One candidate at a time, HSE06@PBE calculations in GPAW give the electron affinity of 15 films with (110) faces, until one reaches 3.730 eV within 0.100 eV. Before these calculations, the crystal structures had been relaxed with r2SCAN.

The table lists the band gap of every candidate, taken from earlier calculations.

| candidate | crystal structure | film | band gap (eV) |
|---|---|---|---|
| SiGe(110) | zinc blende | 7.9 Å, H-capped | 1.8 |
| TaAlO4(110) | I4_1md | 6.9 Å | 5.4 |
| SnC(110) | zinc blende | 10.8 Å, H-capped | 2.4 |
| Cs2SiF6(110) | Fm-3m | 9.4 Å | 8.4 |
| LiGaSe2(110) | I-42d | 10.4 Å | 3.3 |
| CsTlICl(110) | P4mm | 10.3 Å | 3.5 |
| SrF2(110) | fluorite | 12.2 Å | 7.5 |
| SrCl2(110) | fluorite | 22.0 Å | 5.9 |
| ZnTe(110) | zinc blende | 13.1 Å | 2.4 |
| Cd3SeS2(110) | Cmc2_1 | 6.3 Å | 2.8 |
| Al2SbAs(110) | – | 9 Å, As at the surface | 1.5 |
| NaNO2(110) | Imm2 | 14.8 Å | 4.4 |
| AlAs(110) | zinc blende | 4.0 Å | 2.7 |
| AlN(110) | zinc blende | 6.2 Å | 3.8 |
| MgSnAs2(110) | I-42d | 10.8 Å | 1.4 |

Among films with (110) faces, a larger band gap has mostly gone with a smaller electron affinity in earlier results, and the search uses this.

For SrF2(110), calculated first, the result is 0.791 eV.

Too low. The next candidate should have a smaller band gap, so we take Al2SbAs(110) (1.5 eV). Its result is 3.796 eV.

Its value matches the target of 3.730 eV within the tolerance, so this is the crystal the search looked for.